My aim is a crystal among 10 crystals of three elements with a band gap of 2.5 eV, give or take 0.1 eV. I run SCAN calculations in GPAW for one candidate after another. All structures were relaxed beforehand with LDA, and I kept them fixed for the calculations reported here.

Here is the mean atomic mass of every candidate, known in advance.

<table>
<tr><th>candidate</th><th>structure</th><th>mean atomic mass (u)</th></tr>
<tr><td>CoCuAg</td><td>I4mm</td><td>76.78</td></tr>
<tr><td>Cd2TeSe</td><td>P3m1</td><td>107.85</td></tr>
<tr><td>BaTiO3</td><td>cubic perovskite</td><td>46.64</td></tr>
<tr><td>HfGeO3</td><td>cubic perovskite</td><td>59.82</td></tr>
<tr><td>Ga2BP3</td><td>Cc</td><td>40.53</td></tr>
<tr><td>MgSn2Br6</td><td>P-31m</td><td>82.35</td></tr>
<tr><td>Ga2InP3</td><td>Cc</td><td>57.86</td></tr>
<tr><td>Cd3Te2Se</td><td>P3m1</td><td>111.90</td></tr>
<tr><td>YScO3</td><td>R3c</td><td>36.37</td></tr>
<tr><td>SrTiO3</td><td>I4/mcm</td><td>36.70</td></tr>
</table>

Earlier results for crystals of three elements show that those with a higher mean atomic mass mostly have a smaller band gap, and I used this to guide my choice. The first candidate is Ga2BP3, with a band gap of 1.4 eV. Since the result is too low, I moved to YScO3, whose mean atomic mass is lower at 36.37 u. The result is 5.2 eV. Above target, so the next candidate is SrTiO3, with a higher mean atomic mass of 36.70 u. It gives 2.5 eV. With this result, I have found the crystal I was looking for, after three runs.